### On the choice of pressure for a specified c-axis thermal expansion coefficient at 300 K in WSi2 (I4/mmm)

We determine the pressure for which the c-axis thermal expansion coefficient at 300 K of WSi2 (I4/mmm) comes to 7.04 ×10⁻⁶/K, within 0.06 ×10⁻⁶/K, by a sequence of calculations with PBEsol in VASP 6.6.1. At settings other than 0, 2.5, 5 and 10 GPa, no runs could be done.

The search begins at 5 GPa, where the result is 6.75 ×10⁻⁶/K. The value lies below the target. To establish the direction of change, a further run is made at 2.5 GPa, which yields 7.05 ×10⁻⁶/K. This lies within the tolerance, and the search ends after two runs.